**A target work function among films with (110) faces that contain carbon**

Question: which of 11 films with (110) faces that contain carbon has a work function of 4.418 eV, within 0.040 eV? We calculate the work function with PBEsol in GPAW, one candidate at a time.

The table lists the mean nearest-neighbour distance of every candidate, taken from earlier calculations.

| candidate | crystal structure | film | mean nearest-neighbour distance (Å) |
|---|---|---|---|
| TiC(110) | rock salt | 7.6 Å | 2.099 |
| Si3C(110) | Imm2 | 9.7 Å | 1.878 |
| Ta2VC3(110) | – | 9 Å, V at the surface | 2.106 |
| HfC(110) | zinc blende | 5.3 Å | 2.109 |
| ZrTa2C3(110) | – | 9 Å, Zr at the surface | 2.184 |
| NbC(110) | zinc blende | 10.2 Å | 2.034 |
| HfTa2C3(110) | – | 9 Å, Hf at the surface | 2.183 |
| Nb6C5(110) | C2/m | 13.5 Å | 2.095 |
| TaVC2(110) | P4/mmm | 8.6 Å | 2.064 |
| Ta5Nb3W2C10(110) | – | 11 Å, W at the surface | 2.148 |
| Ge3C2(110) | Imm2 | 4.9 Å | 2.004 |

For films with (110) faces that contain carbon, earlier results point one way: a larger mean nearest-neighbour distance mostly comes with a smaller work function. The choice of candidate follows this. TiC(110) first. Its work function is 4.112 eV. Too low. So next a crystal with a smaller mean nearest-neighbour distance: NbC(110), whose mean nearest-neighbour distance is 2.034 Å. It gives 3.904 eV. That is further off, although the mean nearest-neighbour distance of NbC(110) pointed the other way. So the mean nearest-neighbour distance is only a guide. The search continues. Since that is too low, we pick a crystal with a smaller mean nearest-neighbour distance, namely Ge3C2(110) at 2.004 Å. It gives 4.445 eV. That settles it. This crystal is the one looked for.